Among 11 crystals that contain antimony, a crystal is sought whose density is 7.3 g/cm³, to within 0.1 g/cm³. For this purpose the density is calculated candidate by candidate with PBE+D3(BJ) using Quantum ESPRESSO 7.5. For all candidates the mean atomic mass is known in advance. The values are given in the following table.

```
candidate           mean atomic mass (u)
AlBSb2 (P-3m1)                     70.33
SbI3 (P-31m)                      125.62
BiSbTe2Se (C2/m)                  132.98
Rb3Sb (Fm-3m)                      94.54
Bi2Sb2Te4SeS (Cm)                 128.29
BiSbTe3 (P2_1/m)                  142.71
Na2Be2SbAs (P-6m2)                 43.45
In2SbI (P6_3mc)                   119.58
InAlSb2 (P-4m2)                    96.33
AlBSbP (R3m)                       47.63
CuSbS2 (Pnma)                      62.36
```

The choice is guided by a trend seen in earlier results for crystals that contain antimony: among them, a higher mean atomic mass mostly goes with a higher density.

1. As the first candidate, Bi2Sb2Te4SeS is taken. Its density comes out as 7.1 g/cm³.
2. Since the value falls short of the target, a candidate with a higher mean atomic mass is chosen, namely BiSbTe2Se (132.98 u). The calculation yields 7.2 g/cm³.

The result lies within the tolerance of the target, so this is the crystal that was looked for, and the search is concluded after two runs.